**Finding the biaxial strain in the (001) plane that gives WO3 (ReO3 type) the density we want**

We run UPET with PET-OMAD-S on WO3 (ReO3 type) and change the biaxial strain in the (001) plane until the density lands on 7.045 g/cm³, within 0.010 g/cm³. Here the calculations cover -1, -0.5, 0, +0.5 and +1 % and no other settings.

We start at -1 % and get 7.114 g/cm³. Right now we are too high. Here the physics helps: stretching a crystal usually lowers its density. That points us to -0.5 %, which gives 7.048 g/cm³. That falls inside the tolerance around the target, and we are done after two runs.